Target: a mean nearest-neighbour distance of 1.9024 Å for SiC (zinc blende), with a tolerance of 0.0009 Å. We vary the biaxial strain in the (110) plane and calculate each case with revPBE+D3 in SIESTA. Only 0, +1, +2 and +3 % are possible settings for a run here.

We start at +2 % and get 1.9085 Å. The value so far is too high. Since stretching a crystal usually moves its atoms apart, the next setting to try is 0 %, and it gives 1.8966 Å. From the last two runs, a straight line gives about +1.0 %. Closest available is +1 %, which gives 1.9025 Å. That lands within the tolerance around the target 1.9024 Å, and we stop.